To find which of 9 crystals that contain tellurium has a band gap of 3.401 eV within 0.060 eV, I calculated the band gap for one candidate at a time with PBE0 in VASP. The crystal structures were relaxed beforehand with r2SCAN, not with the method used for these values. The mean atomic mass of each candidate, known in advance, is listed here.

```json
[
  {"candidate": "Be4Te3Se", "structure": "P-43m", "mean atomic mass (u)": 62.2},
  {"candidate": "HfSnTeSe2S", "structure": "P1", "mean atomic mass (u)": 102.5},
  {"candidate": "Cd4Te3Se", "structure": "P-43m", "mean atomic mass (u)": 113.9},
  {"candidate": "Mg2ZnCd2HgTe6", "structure": "C2", "mean atomic mass (u)": 108.8},
  {"candidate": "MnCdTe2", "structure": "R3m", "mean atomic mass (u)": 105.6},
  {"candidate": "CdHgTeS", "structure": "Pmm2", "mean atomic mass (u)": 118.2},
  {"candidate": "Zn4Te3Se", "structure": "P-43m", "mean atomic mass (u)": 90.4},
  {"candidate": "Hg4Te3Se", "structure": "P-43m", "mean atomic mass (u)": 158.0},
  {"candidate": "GaTlTe2", "structure": "I4/mcm", "mean atomic mass (u)": 132.3}
]
```

Earlier results for crystals that contain tellurium show that those with a higher mean atomic mass mostly have a smaller band gap. That is a useful guide when choosing the next candidate.

Starting with MnCdTe2, the result is 2.131 eV. Too low. A lower mean atomic mass should help, so Be4Te3Se is next, with a mean atomic mass of 62.2 u, and it gives 3.397 eV. So this crystal is the one, found after two runs.